**A wanted elastic constant C44 within a set of crystals that contain oxygen**

The task is to find, among 16 crystals that contain oxygen, one whose elastic constant C44 is 56.85 GPa to within 3.00 GPa. Each candidate is calculated in turn with SevenNet-l3i5+D3(BJ) in SevenNet.

Earlier calculations provide the volume per atom for all candidates, listed here.

| candidate | structure | volume per atom (Å³) |
|---|---|---|
| Sr2SiCO6 | R32 | 15.4 |
| ZrHfSiGeO8 | I-4 | 10.2 |
| YGa2InO6 | P-3m1 | 12.2 |
| Hf2SiGeO8 | I-4 | 10.1 |
| AlInO3 | R3c | 10.3 |
| Na2InH4BrO4 | P4/nmm | 13.5 |
| MgSn2PbO4 | I4mm | 18.1 |
| NaLiNbSbO6 | R3 | 11.3 |
| La2YScO6 | R3 | 14.6 |
| SiGeSn2O8 | I-4 | 10.3 |
| KCdCClO3 | P-6m2 | 16.6 |
| KCdHCO3 | P-6m2 | 13.6 |
| Mg2GeO4 | P-3m1 | 11.1 |
| TiSiO4 | F-43m | 20.8 |
| MgTiO3 | cubic perovskite | 11.1 |
| Ti2SiGeO8 | I-4m2 | 10.2 |

We can use what is known about crystals that contain oxygen. In earlier results, those with a larger volume per atom mostly had a lower elastic constant C44, and we choose the next candidate accordingly.

The first candidate is KCdCClO3, and its elastic constant C44 comes out as 13.10 GPa. The result is below the target, so the next candidate should have a smaller volume per atom. We take YGa2InO6, whose volume per atom is 12.2 Å³, and get 93.84 GPa. A linear estimate from the last two results points to a volume per atom near 14.2 Å³. The closest remaining candidate is La2YScO6 (14.6 Å³), which gives 55.41 GPa. That is within the tolerance, so this crystal is the one we wanted.